Among 14 crystals that contain chlorine, we look for one with a minimum direct gap of 2.54 eV, within 0.10 eV, calculating the minimum direct gap with PBEsol in VASP 6.6.1 for one candidate at a time.

The formation energy of each candidate is known from earlier calculations and is listed below.

```
candidate             formation energy (eV/atom)
K4BiPCl12 (R-3m)                           -1.34
Mg4AsCl5 (P-62m)                           -1.46
SrICl (half-Heusler)                       -2.13
Cs3Sb2Cl9 (P321)                           -1.48
Cs2Pb2Br3Cl3 (P-4m2)                       -1.47
Cs2TiBr2Cl4 (Imm2)                         -1.84
BaCdCl2F2 (R-3m)                           -2.11
Li4PCl (R-3m)                              -0.97
BaICl (half-Heusler)                       -2.22
AuCl (I4_1/amd)                            -0.19
Ag2SnBr4Cl2 (I4/mmm)                       -0.42
Cs4HfGeCl12 (R-3m)                         -1.79
Sr2SbCl (P3m1)                             -1.53
Tl2BrCl (R-3m)                             -0.92
```

In earlier results for crystals that contain chlorine, candidates with a higher formation energy mostly had a smaller minimum direct gap, so we let the formation energy steer the search.

Calculating BaCdCl2F2 first, we find a minimum direct gap of 3.16 eV.

To bring the result down, we pick a crystal with a higher formation energy, namely Cs4HfGeCl12 (-1.79 eV/atom), and obtain 2.58 eV.

That result lies within the tolerance, which makes this crystal the one sought. The search took two runs in total.